## Setting the volume per atom of TiCu (P4/nmm) by pressure

Which pressure gives TiCu (P4/nmm) a volume per atom of 13.4 Å³? A deviation of up to 0.1 Å³ is accepted. The volume per atom is calculated with PBEsol in GPAW 26.7.0. The available settings are 0, 5, 10, 15 and 20 GPa. No others can be computed.

A first calculation at 0 GPa gives 13.9 Å³. The value so far is too high. Since pressure lowers the volume per atom, the next setting is 5 GPa. It gives 13.4 Å³. That is within the tolerance, so no further run is needed. Total: two runs.